Question: which of these 11 crystals that contain indium reaches a volume per atom of 34.149 Å³, within 0.300 Å³? We answer it with PET-MAD-S 1.6 in UPET 0.3.1, one candidate per run. For every candidate, the mean atomic mass is known in advance. Here it is.

```
candidate            mean atomic mass (u)
Ga2InSbAsP (Pmn2_1)                 80.32
Al4In2As5P (Pm)                     61.93
GaInP2 (P3m1)                       61.62
AlGaIn2As3P (R3m)                   72.76
InSn (NiAs type)                   116.76
InTlTe2 (I4/mcm)                   143.60
In3Sb2P (I4/mmm)                   103.16
Zn2InAgSe4 (Pm)                     83.67
ZnIn2 (I4/mcm)                      98.34
In2AsP (P2_1/m)                     83.88
Al3In3Sb4As2 (P3m1)                 88.52
```

This rule holds for crystals that contain indium in earlier results: if the mean atomic mass is higher, the volume per atom is mostly larger too. It guides the search.

1. We start with Zn2InAgSe4. Its volume per atom comes out as 25.327 Å³.
2. The value is below the target. So the next crystal should have a higher mean atomic mass. InTlTe2 has 143.60 u, and it gives 34.072 Å³.

So this crystal is the one we wanted. We stop.